The strain along [100] under uniaxial stress is varied until the calculated volume per atom of AlGaCu2Te4 (I-4) comes within 0.010 Å³ of 27.234 Å³. All runs use MACE-MPA-0+D3(BJ) in MACE. The admissible settings for a run are limited to -1.2, 0, +1.2 and +2.4 %.

At 0 %, the first run yields 27.122 Å³. At this stage the result was too low. It is known that stretching a crystal usually gives it more volume. Accordingly, the search moved to +1.2 %, where the calculated value was 27.199 Å³. The previous step fell short of the target in the correct direction. A run further on, at +2.4 %, yields 27.274 Å³. No setting was found. The results for +1.2 % and +2.4 % enclose the target of 27.234 Å³ without either lying within the tolerance. A straight line between them meets the target at about +1.8 %. Of the two, +1.2 % gives the nearer value, 27.199 Å³.